This section seeks the biaxial strain in the (001) plane at which Nb3Mo2CN4 (Amm2) attains a strain normal to the plane of -0.611 %, to within 0.080 %, using WC as implemented in SIESTA. Calculations are available only at -1.5, -0.75, +0.75 and +1.5 %, so the answer can be given only in terms of these settings.

The first run, at +1.5 %, gives -0.831 %. The value obtained so far is too low, and since a crystal that is stretched in a plane usually gets thinner across it, the next run was placed at +0.75 %, which gave -0.420 %. The search ends without a setting that meets the tolerance. The target of -0.611 % lies between the results at the neighbouring settings +0.75 % and +1.5 %, yet neither comes close enough, the nearer being +0.75 % with -0.420 %. A straight line between the two results would reach the target at about +1.10 %.